Lattice parameter c of Hf2TiVO8 (Cm) as a function of share of O replaced by N

Calculations with MACE-MPA-0 in MACE 0.3.16 were used to find the share of O replaced by N that brings the lattice parameter c of Hf2TiVO8 (Cm) to 6.749 Å within 0.006 Å. The computed settings are restricted to 0, 4.17, 6.25 and 12.5 %.

A first run was made at 0 %. It gives 6.812 Å. A value that is too high at the very end of the range leaves only the settings on one side to be tried, and the search accordingly moved to 6.25 %, where the result was 6.734 Å.

From a straight line through the previous two runs, the target is expected at about 5.0 %. The next run was therefore made at 4.17 % and gives 6.750 Å. The result agrees with the target of 6.749 Å within the tolerance, so no further runs were made.